The question is this. At which strain along [001] under uniaxial stress does the minimum direct gap of ScAlN2 (C2/m) reach 1.711 eV, within 0.008 eV? We answer it with calculations using optB86b-vdW in VASP. Before these calculations, each structure had been relaxed with PBEsol. The available settings are limited to -3, -2, -1 and 0 %. Other settings cannot be computed.

A first calculation at -2 % gives 1.613 eV. We are below the target so far. To learn which way to go, we calculate at -1 % as well, which gives 1.665 eV. From the last two points, a straight line predicts the target at roughly -0.1 %. At 0 %, the nearest available setting, we get 1.716 eV. This is within the tolerance of the target, so the search ends after three runs.